The aim is to find the biaxial strain in the (0001) plane at which the band gap of Rb2PtC2 (P-3m1) reaches 1.16 eV, to within 0.01 eV. This is determined from calculations with revPBE in PySCF 2.15.1. These calculations start from structures that had already been relaxed with PBEsol. Runs can be carried out at -1.5, 0, +1.5 and +3 %, and nowhere in between.

The first run, at +1.5 %, gives 1.06 eV. The value is below the target. One run alone does not indicate the direction, so a second is made at +3 %, giving 1.00 eV. On a linear estimate from the two latest runs, the target lies near −1.0 %. The nearest setting is −1.5 %, giving 1.16 eV. That is close enough to the target of 1.16 eV, and the search stops after three runs.